This brief looks among 15 crystals that contain indium for one with a shear modulus of 32.0 GPa, with a tolerance of 3.0 GPa. Runs use SevenNet-0 in SevenNet 0.13.0, one candidate at a time.

I start from the formation energies of the candidates, which earlier calculations provide:

```
candidate	formation energy (eV/atom)
GaInO3 (R3c)	-1.6977
ScInCu2O4 (P2/m)	-1.7876
GaIn4Sb2As3 (Cm)	-0.1865
InFe2Co4Ge (R-3m)	-0.1068
Mg6InSn (P4/mmm)	-0.0942
AlGaInAs3 (Cm)	-0.3608
Al2GaIn2P5 (R3m)	-0.4038
GaIn3P4 (P-43m)	-0.2546
AlIn2Bi3 (P3m1)	0.0393
GaIn2BiSe6 (R3)	-0.3847
ScInN2 (P4/nmm)	-0.8287
ScAl2InN4 (P2/m)	-0.9500
AlInTe3 (P6_3/mmc)	-0.2791
La2ScInO6 (P2_1/c)	-3.0654
Ga2In2SiO8 (C2/m)	-1.9054
```

Within crystals that contain indium, earlier results link a higher formation energy to a lower shear modulus in most cases. I let this steer the search. My first run is for AlIn2Bi3. The shear modulus is 10.0 GPa. Since the value falls short, I move to a lower formation energy and choose Al2GaIn2P5 (−0.4038 eV/atom). The result is 29.5 GPa. The result is close enough to 32.0 GPa. I take this crystal as the answer.